Setting the in-plane stress of KNbO3 (P4mm) by variation of biaxial strain in the (110) plane

The aim is to find the biaxial strain in the (110) plane that brings the in-plane stress of KNbO3 (P4mm) to -2.62 GPa, within a tolerance of 0.50 GPa. The calculations are carried out with r2SCAN in VASP. No settings other than -2, -1, +1 and +2 % could be computed in this series.

The first run, at +1 %, gave 2.35 GPa.

Given that more stretching needs more tensile stress, a value that is too high indicates on which side the next setting should lie. Accordingly, -2 % was chosen and gave -5.55 GPa.

A straight line through the last two runs reaches the target at about -0.9 %. The nearest available setting, -1 %, gave -2.62 GPa.

The target is thus met within the tolerance, and the search concludes.

For reference, all runs are collected in the following table in chronological order.

```
strain (%)  in-plane stress (GPa)
1                            2.35
-2                          -5.55
-1                          -2.62
```